Using VASP with PBEsol, we calculate the formation energy of 10 crystals that contain barium one at a time until one comes within 0.100 eV/atom of −1.545 eV/atom. Each candidate's mean nearest-neighbour distance has been calculated before, and the values are gathered here.

| candidate | structure | mean nearest-neighbour distance (Å) |
|---|---|---|
| Ba4BiPO | I4mm | 2.863 |
| BaSrScSbO6 | R3 | 2.142 |
| Ba2SrTi3O9 | Amm2 | 2.070 |
| BaPtPb | P2_13 | 2.877 |
| Ba2FeSnO6 | Fm-3m | 2.143 |
| BaNiWSnO6 | F-43m | 2.117 |
| BaMg2F6 | P-3m1 | 2.123 |
| BaCa | CsCl type | 4.006 |
| Ba2TaRuO6 | P4/mmm | 2.152 |
| K2BaGeO4 | I-4 | 2.104 |

Earlier results for crystals that contain barium show that those with a larger mean nearest-neighbour distance mostly have a higher formation energy, which helps guide the choice here. Starting with Ba2SrTi3O9, the calculation gives −3.267 eV/atom. The last result is too low, which points to a crystal with a larger mean nearest-neighbour distance. For BaPtPb, with 2.877 Å, we get −0.605 eV/atom. Since the result is above the target, the next candidate should have a smaller mean nearest-neighbour distance. We pick Ba2TaRuO6 (2.152 Å), which gives −2.533 eV/atom. The value falls short, so we move to Ba4BiPO, with a larger mean nearest-neighbour distance of 2.863 Å, and obtain −1.510 eV/atom. That makes it the crystal the search was after, and it ends after four runs.